The question is which biaxial strain in the (001) plane brings the mean nearest-neighbour distance of ZrNbN2 (P4/mmm) to 2.16 Å, within 0.01 Å. Runs with PBEsol in GPAW 26.7.0 are used to find it. Each calculation must use one of the settings -4.5, -3, -1.5 and 0 %. Settings outside this list are not available.

The first run, at 0 %, gives 2.23 Å.

It is known that stretching a crystal usually moves its atoms apart. With the current value too high, this fixes the side on which the next setting lies. The run at -1.5 % gave 2.20 Å.

Drawing a straight line through the last two points places the target near -3.5 %. At -3 %, the nearest setting, the result is 2.16 Å.

This value is within the tolerance. The search ends after three runs.